## Reaching a target in-plane stress in MgZn4O5 (P3m1) by adjusting the biaxial strain in the (0001) plane

For MgZn4O5 (P3m1), the aim is an in-plane stress of 0.994 GPa, within 0.200 GPa. The biaxial strain in the (0001) plane is varied, and each setting is calculated with PBEsol in VASP. Calculations are available only at -1, -0.5, +0.5 and +1 %.

A first run at +1 % gives 2.060 GPa.

The value so far is too high. It is known that more stretching needs more tensile stress. The next run therefore uses +0.5 %, which gives 1.052 GPa.

This meets the target of 0.994 GPa within the tolerance. Two runs were needed in total.